At which biaxial strain in the plane normal to [001] does the volume per atom of SiC (zinc blende) come to 10.14 Å³, within 0.05 Å³? This is determined with r2SCAN in the unnamed code. No settings other than -3.84, -3.17, -1.21, 0 and +3.07 % were considered in the runs.

Starting at 0 %, a value of 10.34 Å³ is obtained. So far the value is too high. -1.21 % is tried next, since stretching a crystal usually gives it more volume. It gives 10.17 Å³. With this, the tolerance is satisfied. In total, two runs were made.